This section reports on a search among 10 crystals of four elements for one with a transverse speed of sound of 3.583 km/s, with a tolerance of 0.080 km/s. Each candidate is calculated in turn with PBEsol in VASP 6.6.1. The table below records the volume per atom of the candidates, taken from earlier calculations.

| candidate | volume per atom (Å³) |
|---|---|
| AlIn2As2N (I-4m2) | 21.66 |
| MgZr2P3Cl (P4/mmm) | 20.01 |
| Hg3TeSeS (Imm2) | 29.58 |
| ScGaAg2S4 (I-42m) | 22.04 |
| Na2In2Se3S (Cm) | 23.02 |
| Ga2CuAgSe4 (I-4) | 22.89 |
| AlGa2AsP2 (I-4m2) | 21.06 |
| Rb2NaYCl6 (Fm-3m) | 29.48 |
| Nb2Co2SiGe (P-4m2) | 14.68 |
| In2BAsP2 (Imm2) | 20.77 |

For crystals of four elements, a larger volume per atom has mostly been accompanied by a lower transverse speed of sound in earlier results. This relation is used to direct the search.

The first candidate is ScGaAg2S4, whose transverse speed of sound comes out as 1.585 km/s.

Since the value falls short of the target, the next candidate was chosen with a smaller volume per atom. This is Nb2Co2SiGe, at 14.68 Å³, and the result was 3.805 km/s.

The result lies above the target. Accordingly, MgZr2P3Cl was selected, whose volume per atom of 20.01 Å³ is larger. Its calculation yielded 3.571 km/s.

The calculation for MgZr2P3Cl gave 3.571 km/s, which meets the target. This completes the search after three runs.